**The pressure at which Al4SbPS3 (P-6m2) reaches a target density**

Calculations with PBE+D3(BJ) in CP2K were used to find the pressure at which Al4SbPS3 (P-6m2) has a density of 3.31 g/cm³, within 0.01 g/cm³. Only the settings 0, 2, 4 and 8 GPa can be computed.

We started at 8 GPa and obtained 3.52 g/cm³. So far the result is too high. It is known that pressure raises the density. The search therefore moves to 2 GPa. There the value is 3.31 g/cm³. This lies within the tolerance of the target value. No further runs are needed.